## The density of states near the Fermi level of crystals that contain vanadium and the choice of a suitable crystal

Among 12 crystals that contain vanadium, one is sought whose density of states near the Fermi level equals 0.550 states/eV per atom within 0.040 states/eV per atom. The candidates are calculated one after the other with PBE in GPAW.

The table below lists the mean nearest-neighbour distance of each candidate, as obtained in earlier calculations.

```
candidate,structure,mean nearest-neighbour distance (Å)
NbVAsP,Imm2,2.50
V2C,P-3m1,2.03
HfVGe2,P4/mmm,2.64
VWSi4,P4/mmm,2.57
HfTaV2Si4,Pmmm,2.58
VB,Cmcm,2.01
VWSi4,C2/m,2.58
VCr2N3,R32,2.03
V6SiGe,Pm-3,2.40
VMo,Cmmm,2.64
VRu,CsCl type,2.60
V2RuRe,Heusler,2.62
```

Earlier results for crystals that contain vanadium show that those with a larger mean nearest-neighbour distance mostly have a higher density of states near the Fermi level. This guides the choice of candidates.

For VMo, the first candidate, the calculation gives 0.890 states/eV per atom. The result lies above the target. The next choice is therefore V6SiGe, whose mean nearest-neighbour distance of 2.40 Å is smaller. Its result is 1.429 states/eV per atom. The result for V6SiGe moved away from the target, contrary to the rule of thumb. The mean nearest-neighbour distance is therefore not all that determines the result. The search continues. Since the value is too high, a candidate with a smaller mean nearest-neighbour distance is chosen, namely V2C (2.03 Å). The calculation gives 0.533 states/eV per atom. This lies within the tolerance, and the crystal is accordingly the one sought.